The share of Sr replaced by Ca is sought at which SrSe (rock salt) has a maximum zone-centre vibration frequency of 198.4 cm⁻¹ (tolerance 2.0 cm⁻¹). Runs are done with PBEsol in VASP. Runs can only be made at the following settings: 0, 25, 75 and 100 %.

Starting at 75 %, the result is 187.9 cm⁻¹. This is too low, and the direction is not yet known. A second run at 100 % gives 198.9 cm⁻¹. This is within tolerance of the target, and the search ends.